We search 15 crystals of space group P3m1 that contain phosphorus for one with a basal-plane lattice thermal conductivity at 300 K of 32.3 W/(m K) to within 1.0 W/(m K), computing each candidate in turn with PBEsol in the unnamed code. Previous calculations provide the following values of transverse speed of sound for the candidates:

| candidate | transverse speed of sound (km/s) |
|---|---|
| Al6SbP5 | 3.79 |
| Ga6Sb2AsP3 | 2.86 |
| Al2Ga4Sb3P3 | 2.82 |
| Al6As5P | 3.34 |
| AlGa5As2P4 | 3.31 |
| In3SbAsP | 2.13 |
| Al3SbAsP | 3.20 |
| AlIn5As2P4 | 2.50 |
| Al6SbAs4P | 3.18 |
| In6SbAs4P | 2.11 |
| In6As5P | 2.20 |
| Al5InP6 | 3.82 |
| Ga6SbP5 | 3.06 |
| In6Sb2AsP3 | 2.14 |
| Al2In4As5P | 2.48 |

Prior data on crystals of space group P3m1 that contain phosphorus link a higher transverse speed of sound with a higher basal-plane lattice thermal conductivity at 300 K in most cases. This relation directs the search.

First, Ga6Sb2AsP3 is calculated, yielding 19.7 W/(m K). Since the value lies below the target, we choose Al6As5P, a crystal with a higher transverse speed of sound (3.34 km/s). It returns 46.8 W/(m K). From a straight line through the latest two points, the target corresponds to a transverse speed of sound of about 3.08 km/s. We calculate Ga6SbP5 (3.06 km/s), the closest match, and obtain 29.0 W/(m K). Linear estimation gives a transverse speed of sound of about 3.11 km/s for the target. Among the candidates left, Al6SbAs4P lies nearest at 3.18 km/s, and its result is 32.5 W/(m K). After four runs, this crystal is identified as the one sought.